### Selecting one of the crystals that contain iron by density of states near the Fermi level

This section records a search among 12 crystals that contain iron for one with a density of states near the Fermi level of 0.496 states/eV per atom, within 0.020 states/eV per atom. Each candidate was calculated in turn with PBEsol in VASP 6.6.1. I had relaxed the crystal structures with PBE before these calculations.

Below, each candidate is listed with its known mean atomic mass.

| candidate | structure | mean atomic mass (u) |
|---|---|---|
| TiFeAs | P-62m | 59.5 |
| ZnFeO2 | P4/mmm | 38.3 |
| LaYFe2O6 | P4/mmm | 43.5 |
| FeNiPdIr | Pmmm | 103.3 |
| FeCoNiPt | Pmmm | 92.1 |
| MnFeCo3Ni3 | P4mm | 58.0 |
| SrFeS2N | P4/mmm | 44.3 |
| FeSb2 | Pnnm | 99.8 |
| FeRuBi2O6 | R3 | 67.1 |
| Fe3CoNiPt | Amm2 | 80.0 |
| SrHfFe2O6 | P4/mmm | 47.4 |
| Fe3Ni4 | C2/m | 57.5 |

For crystals that contain iron, earlier results indicate that a higher mean atomic mass mostly goes with a higher density of states near the Fermi level, and I chose the candidates with this in mind.

A first run for TiFeAs gives 0.642 states/eV per atom. Since the result is too high, the next candidate has a lower mean atomic mass. I chose LaYFe2O6 (43.5 u), which gives 0.494 states/eV per atom. I therefore take this crystal as the answer to the search, after two runs in total.